The question is at which share of Na replaced by Li the volume per atom of Na (bcc) reaches 31.49 Å³, within 0.90 Å³. Calculations with HSE06 in VASP answer it. Calculations are available only at 0, 37.5, 87.5 and 100 %, so the answer must be chosen from these settings.

At 0 %, the starting point, the result is 37.67 Å³. The opening run, at the outermost setting, returned a value that is too high. The remaining candidates all lie on one side of it, so 87.5 % follows, with a result of 22.69 Å³. A linear estimate from the last two results puts the target at about 36 %, so the run is made at 37.5 %, the closest setting available, and gives 31.24 Å³. The target of 31.49 Å³ is thereby reached within the tolerance, after three runs in total.